Selecting a crystal with a target substitution energy from tin-doped crystals

This section seeks, among 13 tin-doped crystals, a crystal whose substitution energy equals 4.2 eV to within 0.1 eV, with each candidate calculated in turn using r2SCAN as implemented in VASP 6.6.1.

Earlier calculations have already provided the distance to the site's neighbours for every candidate, and these values are collected below.

| candidate | crystal structure | defect | mean distance to neighbours (Å) |
|---|---|---|---|
| GaInTe2 | R-3m | Sn-doped, cell of 28 atoms | 3.093 |
| BaMg2Tl | Heusler | Sn-doped, cell of 32 atoms | 3.364 |
| GaIn2Sb2As | P3m1 | Sn-doped, cell of 24 atoms | 2.730 |
| GaIn3SbP3 | R3m | Sn-doped, cell of 32 atoms | 2.664 |
| Ga2InN3 | P6_3mc | Sn-doped, cell of 36 atoms | 2.114 |
| CdGeAs2 | I-42d | Sn-doped, cell of 32 atoms | 2.705 |
| Ga7Sb6As | R3m | Sn-doped, cell of 42 atoms | 2.612 |
| Cu2O | Pn-3m | Sn-doped, cell of 24 atoms | 2.281 |
| MgSiN2 | Pna2_1 | Sn-doped, cell of 32 atoms | 2.020 |
| Zr5Pb3 | P6_3/mcm | Sn-doped, cell of 32 atoms | 3.111 |
| Si7Ge | P3m1 | Sn-doped, cell of 32 atoms | 2.508 |
| BiSbS3 | – | Sn-doped, sheet, cell of 20 atoms | 2.764 |
| YAl2 | cubic Laves | Sn-doped, cell of 24 atoms | 2.881 |

Previous results for tin-doped crystals suggest an opposing trend: where the distance to the site's neighbours is larger, the substitution energy is mostly lower, and the search draws on this.

1. For the first candidate, Sn-doped Si7Ge, the result is 0.7 eV.
2. The result is too low, so a candidate with a smaller distance to the site's neighbours is needed, and Sn-doped MgSiN2, at 2.020 Å, gives 4.2 eV.

With this result, the crystal in question is identified as the one that was sought, after two runs in total.